Calculations with PBEsol in VASP 6.6.1 serve to determine the biaxial strain in the (010) plane at which MnZnS2 (Cm) reaches a maximum atomic spin moment of 4.03 μB, within 0.01 μB. The accessible settings are limited to -2, -1, 0, +1 and +2 %, and no intermediate values can be run.

A first run at 0 % yields 3.99 μB. This is too low, and one run does not show which way to go, so a second run is made at +1 %. It gives 4.01 μB. Drawing a straight line through the last two results points to about +2.0 %. At +2 %, the nearest setting available, the result is 4.03 μB. This meets the target of 4.03 μB within the tolerance, and no further runs are needed after three runs.